The strain along [001] under uniaxial stress is sought at which YAs (rock salt) has a volume per atom of 23.58 Å³ within 0.02 Å³. Each run is a PBEsol calculation in GPAW. Calculations are available only at -2.25, -1.5, -0.75 and 0 %.

Starting at 0 % gives 23.71 Å³. The value so far is too high. Since stretching a crystal usually gives it more volume, the next setting is -1.5 %, which gives 23.43 Å³. By a straight line through the last two results, the target lies at about -0.70 %. Run at the nearest setting, -0.75 %: 23.57 Å³. This meets the target within the tolerance, and no further runs are needed.

The runs above are tabulated in the order made.

```
strain (%),volume per atom (Å³)
0,23.71
-1.5,23.43
-0.75,23.57
```